The aim is to find, among 11 crystals that contain iron, a crystal whose elastic constant C12 is 142.1 GPa, to within 3.0 GPa. Candidates are calculated one after the other using PBE in Quantum ESPRESSO. The formation energy of each candidate comes from earlier calculations and is collected in the following table.

| candidate | formation energy (eV/atom) |
|---|---|
| FeNi3 (Cu3Au type) | −0.0970 |
| TaFeSb (half-Heusler) | −0.2692 |
| NbFeSb (half-Heusler) | −0.3271 |
| FePt3 (Cu3Au type) | −0.2112 |
| FeCo (CsCl type) | −0.0711 |
| FeRh (CsCl type) | −0.0613 |
| TaNbAl2Fe4 (R-3m) | −0.3957 |
| Fe3Pd (Cu3Au type) | 0.0559 |
| MnFePd6 (Fm-3m) | −0.1839 |
| Rb2LiFeF6 (P-3m1) | −2.6325 |
| FePd3 (Cu3Au type) | −0.1147 |

In earlier results for crystals that contain iron, the ones with a higher formation energy mostly had a higher elastic constant C12 as well. This serves as a guide for the search.

The search starts with NbFeSb, which gives 92.5 GPa. That is too low, so the next candidate has a higher formation energy: Fe3Pd, with 0.0559 eV/atom. It gives 159.4 GPa. The last two results, joined by a straight line, suggest a formation energy of about −0.0431 eV/atom. Next is therefore FeRh, at −0.0613 eV/atom, the nearest remaining candidate, giving 163.6 GPa. With FeRh, the result went the wrong way. The formation energy alone does not decide the outcome, and the search carries on. Since the result is above the target, a crystal with a lower formation energy comes next. TaFeSb, at −0.2692 eV/atom, gives 99.3 GPa. A straight line through the last two results puts the target at a formation energy of about −0.1308 eV/atom. Of the candidates left, FePd3 comes nearest, at −0.1147 eV/atom, and gives 142.7 GPa. FePd3 meets the target with 142.7 GPa, after five runs in all.